## Which of the crystals of space group I4/mmm has the wanted volume per atom

Among 15 crystals of space group I4/mmm, I searched for a volume per atom of 9.75 Å³ within 0.70 Å³, running PET-OMat-S in UPET 0.3.1 for one candidate at a time. The mean atomic mass of each candidate is already known:

\begin{tabular}{lr}
\hline
candidate & mean atomic mass (u) \\
\hline
YSc2InN4 & 44 \\
Ag2PdH4 & 47 \\
Ti3CN2 & 31 \\
Sn2Pb2TeSe3 & 127 \\
Cd3TeSe2 & 104 \\
K2MgCrF6 & 27 \\
HfTi5Cr2N8 & 40 \\
ZrTi2N3 & 38 \\
K2Na4MnCl8 & 34 \\
Ni2Cu2Ru & 69 \\
TiGa5Cu2 & 65 \\
Zr2AlN3 & 42 \\
Ca3Cu2Cl2O4 & 35 \\
BaCr2As2 & 78 \\
AlPb2 & 147 \\
\hline
\end{tabular}

For crystals of space group I4/mmm, previous results show a trend: higher mean atomic mass, mostly larger volume per atom. The choice of candidates follows it. I started with TiGa5Cu2. Result: 14.85 Å³. That is above target. Next is HfTi5Cr2N8, with a lower mean atomic mass of 40 u. Result: 9.77 Å³. That is close enough to 9.75 Å³ to be within the tolerance, so this crystal is the one sought.